To determine the biaxial strain in the (001) plane that gives Sc2AlInN4 (P2/m) a band gap of 1.209 eV (within 0.005 eV), I performed calculations with LDA in Quantum ESPRESSO 7.5. The available data are limited to the settings -1.5, -1, -0.5 and 0 %.

I started the search at 0 %, where the value comes out as 1.311 eV. I began at one end of the range of settings, and the result there was too high. All remaining candidates lie on the opposite side, so the second run uses -0.5 %. It gives 1.290 eV. That step was in the right direction but too short. The next run, further on at -1.5 %, gives 1.209 eV. That is close enough to 1.209 eV, and the search is complete.